Among 11 crystals that contain sulfur, the aim is a density of 4.19 g/cm³ (tolerance 0.10 g/cm³). Candidates are calculated one by one using PBE in SIESTA 5.4.2.

The mean atomic mass of each candidate is already known and listed below.

```
candidate    structure  mean atomic mass (u)
Zn5SeS4           Imm2                 53.41
InAsTeS2          Imm2                 76.29
TiCu4S4          I-42m                 47.81
Sr3Zr2Te3S4       I4mm                 79.70
Hf4TeSe2S5          Cm                 96.65
VCu3Se2S2         Cmm2                 57.96
MgZn3SeS3           Pm                 49.45
Hg4SeS3           P3m1                122.19
Hg2SeS           P-4m2                128.05
BaAg2S2         I4/mmm                 83.44
MgAl2S4         spinel                 29.50
```

Among crystals that contain sulfur, previous calculations indicate that those with a higher mean atomic mass tend to have a higher density. The search uses this trend.

1. For Hg2SeS, the first candidate, the density comes out as 7.34 g/cm³.
2. Too high: the next candidate needs a lower mean atomic mass. InAsTeS2, at 76.29 u, yields 4.08 g/cm³.
3. Linear estimation gives a mean atomic mass of about 78.04 u for the target. Among the candidates left, Sr3Zr2Te3S4 lies nearest at 79.70 u, and its result is 4.25 g/cm³.

This is the crystal sought, and the search ends after three runs.